**Selection of a crystal with a target band gap from crystals that contain gallium**

A band gap of 3.713 eV, within 0.090 eV, is the target of this search among 14 crystals that contain gallium. For each candidate, the band gap is obtained from a separate PBEsol+D3 calculation in GPAW. Prior to these calculations, all structures were relaxed with PBEsol. Known values of the mean atomic mass for the candidates are collected in the table below.

```
candidate          mean atomic mass (u)
ZnGa6SiN8 (Pm)                    38.99
AlGa5As3P3 (Cm)                   57.77
Ga2SbAs (R3m)                     84.03
GaAgSe2 (I-42d)                   83.88
GaCuCl4 (Cmmm)                    45.84
Ga2Sb2As3P (Cm)                   79.84
GaN (wurtzite)                    41.87
AlGaIn2O6 (R3)                    42.23
Al5GaN6 (P31m)                    24.06
Ga4As3P (Amm2)                    66.83
Al2Ga6As7N (P3m1)                 63.17
AlGa2InSbP3 (Pm)                  61.99
AlGaInAs3 (Imm2)                  72.72
GaTlAsP (I-4m2)                   95.00
```

For crystals that contain gallium, it is known from earlier results that a higher mean atomic mass is mostly accompanied by a smaller band gap. This trend is used to select the next candidate. As the first candidate, AlGaInAs3 is calculated, and its band gap comes out as 0.476 eV. This result is below the target, so a crystal with a lower mean atomic mass is taken next: Al5GaN6, whose mean atomic mass is 24.06 u. It gives 3.744 eV. The target is thereby met within the tolerance, and this crystal is taken as the one looked for.